We are looking for a crystal among 13 crystals of space group P4/nmm that contain nitrogen whose Debye temperature is 473 K, give or take 10 K. Each candidate is calculated separately with MACE-MPA-0 in MACE 0.3.16. Before starting, here is the mean atomic mass of every candidate, taken as known.

```
candidate  mean atomic mass (u)
YScN2                     40.47
TaNbN                     95.95
TiVN                      37.61
ScInN2                    46.95
HfTaN                    124.48
TaCrN                     82.32
ZrNbCN                    52.54
CrMoN                     53.98
ZrHfN2                    74.43
TiCrN2                    31.97
NbCr2WN2                  68.13
HfTiN2                    63.59
CrWN                      83.28
```

We can use a trend from earlier results here. For crystals of space group P4/nmm that contain nitrogen, those with a higher mean atomic mass mostly have a lower Debye temperature. For ZrHfN2, the first crystal we try, the result is 510 K. Since the result is too high, the next candidate should have a higher mean atomic mass. We take TaCrN (82.32 u) and get 471 K. This is the crystal we were looking for, so the search stops here.